The mean nearest-neighbour distance of crystals that contain zirconium and the search for a target value

The aim is to find which of 11 crystals that contain zirconium has a mean nearest-neighbour distance of 2.32 Å, within 0.03 Å. The mean nearest-neighbour distance is calculated for one candidate at a time with PBEsol in VASP.

Each candidate's mean atomic mass is known in advance and is given in the following table.

```
candidate,mean atomic mass (u)
ZrTa2NiSi4 (Pm),78
Zr3HfSe8 (C2/m),90
ZrHf3C4 (Pmmm),84
ZrMoCN (R3m),53
Zr6FeS2 (P-62m),74
Zr2Ni (I4/mcm),80
Zr5SnN6 (C2/m),55
Zr2Hf2CN3 (P-6m2),74
ZrHfW2N4O4 (Cm),63
CaZrTiPbO6 (Amm2),48
ZrHf2NbO8 (C2/m),56
```

The choice was guided by earlier results for crystals that contain zirconium, among which those with a higher mean atomic mass mostly also have a larger mean nearest-neighbour distance. We start with CaZrTiPbO6, which gives a mean nearest-neighbour distance of 2.03 Å. The result is below the target, so we choose a crystal with a higher mean atomic mass, namely ZrHfW2N4O4 (63 u). It gives 1.94 Å. The result for ZrHfW2N4O4 moved away from the target, against the rule of thumb, so the mean atomic mass is not all that counts. The search continues. Since the value is too low, the next candidate is ZrHf3C4, with a higher mean atomic mass of 84 u. Its result is 2.30 Å. This is within the tolerance, and the search ended after three runs with this crystal.